Our question concerns Hf4Ti4Si5 (Cmmm): for which biaxial strain in the (001) plane is its volume per atom equal to 18.7 Å³, within a tolerance of 0.1 Å³? We answer it by calculation, using VASP with PBE. In the present case, a calculation can be run at -1.5, 0, +1.5 and +3 % only.

To begin with, we try -1.5 %, and the result is 18.2 Å³. Our result is too low, and we use what is known to decide the next step. As stretching a crystal usually gives it more volume, the appropriate setting is +1.5 %. With it we obtain 18.7 Å³. Since this value is close enough to the target of 18.7 Å³, the search is complete. It took two runs.